**A target bulk modulus among crystals that contain nickel**

This search looks for a crystal with a bulk modulus of 203 GPa, within 6 GPa, among 11 crystals that contain nickel. The bulk modulus is calculated with PET-OMat-S in UPET, one candidate at a time. The table below gives the known volume per atom of each candidate. The values are taken from earlier calculations.

```
candidate               volume per atom (Å³)
FeCo3Ni3Ru (P-4m2)                     11.36
FeCoNi4B6 (Cm)                          7.95
Fe2NiC (Cc)                             9.89
Ni2PtRu2Si10 (R3m)                     14.72
NiPb2 (Pnnm)                           24.13
ZrNiSi2 (P4/mmm)                       14.56
FeCo2NiB2 (Cm)                          8.77
MnFeCo2Ni2Pt2 (P4/mmm)                 12.49
NiIr (P4/mmm)                          12.72
Al6CoNiRu (P-3m1)                      15.74
ZnNi2Cu (Heusler)                      11.59
```

The choice of candidates is guided by earlier results for crystals that contain nickel. In these, the bulk modulus is mostly lower when the volume per atom is larger.

The first candidate is FeCo2NiB2. Its bulk modulus comes out as 254 GPa. The value exceeds the target. A crystal with a larger volume per atom is chosen next: MnFeCo2Ni2Pt2, at 12.49 Å³. It gives 178 GPa. The last two results define a straight line in volume per atom. This line meets the target near 11.27 Å³. FeCo3Ni3Ru is nearest to that, at 11.36 Å³, and gives 176 GPa. For FeCo3Ni3Ru, the value went the wrong way. The volume per atom alone does not determine the result. The search goes on. Since the value is too low, the next crystal needs a smaller volume per atom. Fe2NiC has a volume per atom of 9.89 Å³. Its calculated value is 200 GPa. This crystal meets the tolerance. The search among candidates is complete.